Adjusting the biaxial strain in the (001) plane to set the minimum direct gap of SiGeO4 (I4_1md)

Let us ask at what biaxial strain in the (001) plane the minimum direct gap of SiGeO4 (I4_1md) equals 7.2 eV, allowing a tolerance of 0.1 eV. The answer comes from calculations with QSGW, made in VASP. The crystal structures had been relaxed beforehand with another method, r2SCAN. We are restricted to the settings -3, -1.5, 0, +1.5 and +3 %, since these are the only ones for which calculations can be run.

The first run, at -1.5 %, gives 7.4 eV. The value is too high. Since one run alone does not show which way to go, we make a second at +1.5 %, which gives 7.0 eV. Drawing a straight line through the last two results, we expect the target at about 0.0 %. The closest setting we can use is 0 %. It gives 7.2 eV. The target of 7.2 eV is thus met within the tolerance, and the search ends.

It is useful to see the whole sequence at once, and the table below gives each run in the order in which it was made.

| strain (%) | minimum direct gap (eV) |
|---|---|
| -1.5 | 7.4 |
| 1.5 | 7.0 |
| 0 | 7.2 |